The question here is the strain along [11-20] under uniaxial stress at which the volume per atom of MgBe2P2 (P-3m1) comes to 13.697 Å³, within 0.007 Å³. It is answered by calculations with CHGNet 0.3.0+D3(BJ) in the chgnet package. Calculations can be done at -2.4, -1.6, -0.8 and 0 % and at no other setting.

Starting at -2.4 %, the result is 13.616 Å³. It is known that stretching a crystal usually gives it more volume. With the current value too low, the search continues at -1.6 %, which yields 13.657 Å³.

The last two runs, joined by a straight line, point to about -0.82 %. At -0.8 %, the nearest setting available, the result is 13.694 Å³. The result lies close enough to 13.697 Å³, so the search stops after three runs.